In this protocol the elastic constant C11 of 15 crystals that contain gallium is calculated one crystal after the other with LDA in CP2K 2026.2 until one of them reaches 92.57 GPa within 8.00 GPa.

For each candidate, the mean nearest-neighbour distance is already known from previous calculations, as the table shows.

| candidate | structure | mean nearest-neighbour distance (Å) |
|---|---|---|
| GaAl3As4 | P-43m | 2.4366 |
| GaIn2Sb3 | I-4m2 | 2.7214 |
| Ga2TeSe | R3m | 2.4808 |
| GaIn2Bi2P | I-4m2 | 2.6441 |
| Al2GaP3 | P3m1 | 2.3455 |
| GaAlSb2 | R3m | 2.6294 |
| Ga3SbAs2 | I-4m2 | 2.4802 |
| Al2GaNi2 | P3m1 | 2.3832 |
| AlGa2As2N | P3m1 | 2.1844 |
| AlGa2SbP2 | P3m1 | 2.3844 |
| GaAgTe2 | I-42d | 2.6486 |
| GaInP2 | P3m1 | 2.4040 |
| Al4GaInP6 | P3m1 | 2.3567 |
| Zn2GaPN4 | I-4 | 1.7755 |
| Ga2AsP | P3m1 | 2.3671 |

Earlier results for crystals that contain gallium show that those with a larger mean nearest-neighbour distance mostly have a lower elastic constant C11, and this guides the choice of the next candidate.

For Al2GaNi2, with which the search opens, the result is 273.97 GPa. Since the result lies above the target, we turn to a crystal with a larger mean nearest-neighbour distance, namely GaIn2Sb3 at 2.7214 Å. It gives 85.36 GPa. That agrees with the target of 92.57 GPa closely enough, so this is the crystal in question, and the search stops.